We look for a crystal among 16 crystals that contain boron with a density of 3.7 g/cm³, to within 0.1 g/cm³. Each candidate is calculated separately, using PET-OMat-S+D3(BJ) in UPET.

For every candidate, the mean atomic mass is known beforehand and given below.

```
candidate           mean atomic mass (u)
AlInBN3 (P2_1)                      32.4
ScInB2S6 (R-3)                      37.4
B4AsP3 (R3m)                        26.4
ScB6N7 (Fmm2)                       14.8
AlB5N6 (P-6m2)                      13.8
BSb (wurtzite)                      66.3
Be3B2O6 (P4_2/mnm)                  13.2
Al2InBP4 (Pm)                       37.9
InBSbP (P3m1)                       69.6
ScB7N8 (Cmm2)                       14.5
InB3N4 (Imm2)                       25.4
Y2Al3BN6 (Cm)                       29.5
InBSbP (R3m)                        69.6
Sc2In2BN5 (Cm)                      40.0
InBAsP (R3m)                        57.9
AlGaInB3P3N3 (P3)                   31.6
```

Earlier results for crystals that contain boron show that those with a higher mean atomic mass mostly have a higher density. This guides which candidate to try next.

We start with ScB6N7, which gives 2.7 g/cm³. The target lies above this result, so the search continues with AlGaInB3P3N3, which has a higher mean atomic mass of 31.6 u. It yields 4.3 g/cm³. Drawing a straight line through the last two results, we expect the target near a mean atomic mass of 25.3 u. The closest remaining candidate is InB3N4 at 25.4 u, which gives 3.6 g/cm³. This is the crystal the search was looking for.